Which of 15 crystals that contain zirconium has an effective hole mass of 0.69 mₑ, within 0.03 mₑ? We answer this one candidate at a time. Each calculation uses PBE+D3(BJ) in GPAW.

Each candidate's band gap was calculated before. The values are listed here.

```
candidate	structure	band gap (eV)
ZrHf2Se4S2	Cm	0.38
ZrTiSeS5	Pm	0.50
ZrHf3Se2S6	Cm	0.40
ZrHfSeS3	P3m1	0.40
ZrHfGe2O8	Pmm2	1.06
ZrTiI2N2	Pmm2	0.42
Zr2Hf3S10	C2/m	0.72
Zr5SeS9	P3m1	0.32
ZrHf3S8	P-3m1	0.77
ZrHfSn3Se5S5	P3m1	0.38
ZrS2	P6_3mc	0.79
ZrGePb2O6	Amm2	2.11
ZrPtS4	P3m1	0.37
ZrSn2SeS5	P3m1	0.57
Zr3SeS5	P3m1	0.34
```

Earlier results for crystals that contain zirconium show a pattern. Those with a larger band gap mostly have a larger effective hole mass. This guides the choice. The search begins with ZrTiSeS5. It gives 0.62 mₑ. The value falls short of the target. We pick a larger band gap. ZrSn2SeS5 has 0.57 eV and yields 0.63 mₑ. This is too low. So a crystal with a larger band gap comes next. That is Zr2Hf3S10, with a band gap of 0.72 eV. It gives 0.64 mₑ. The value is too low. We choose ZrHf3S8, whose band gap is larger, at 0.77 eV. It returns 0.64 mₑ. The result lies below the target. So we move to a larger band gap. ZrS2, with 0.79 eV, gives 0.69 mₑ. That is the crystal we wanted. The search took five runs.